## A worked search: the change in volume per atom of silver-doped crystals

In this example we had 9 silver-doped crystals and wanted to find one with a change in volume per atom of -2.07 %, within 0.10 %. We calculated the change in volume per atom with r2SCAN+D3(BJ) in the unnamed code, one candidate at a time. The distance to the site's neighbours of each candidate was already known from earlier calculations. We listed these values in the table below.

| candidate | crystal structure | defect | mean distance to neighbours (Å) |
|---|---|---|---|
| WS2 | P6_3/mmc | Ag-doped, cell of 24 atoms | 2.53 |
| HgS | zinc blende | Ag-doped, cell of 54 atoms | 2.50 |
| Al2O3 | R-3c | Ag-doped, cell of 70 atoms | 2.10 |
| Zn2In2S5 | R3m | Ag-doped, cell of 36 atoms | 2.47 |
| Ba2MgGa7 | P-4m2 | Ag-doped, cell of 40 atoms | 2.65 |
| CdCu2SiS4 | Pmn2_1 | Ag-doped, cell of 32 atoms | 2.52 |
| As2Te3 | R-3m | Ag-doped, cell of 35 atoms | 2.77 |
| SnS2 | P6_3mc | Ag-doped, cell of 24 atoms | 2.53 |
| CuBS2 | I-42d | Ag-doped, cell of 40 atoms | 2.41 |

Among silver-doped crystals, a larger distance to the site's neighbours had mostly gone together with a smaller change in volume per atom in earlier results. This pattern helped us decide which candidate to try. As the first candidate we took Ag-doped Al2O3. The result was 1.60 %. We were above the target. Following the rule of thumb, we tried Ag-doped WS2, whose distance to the site's neighbours of 2.53 Å is larger. The result was 2.34 %. The calculation for Ag-doped WS2 moved away from the target. This went against the rule of thumb, so the distance to the site's neighbours did not tell the whole story. The search continued. We were above the target. Following the rule of thumb, we tried Ag-doped As2Te3, whose distance to the site's neighbours of 2.77 Å is larger. The result was -2.06 %. Its result fell within the tolerance of the target, and we ended the search after three runs.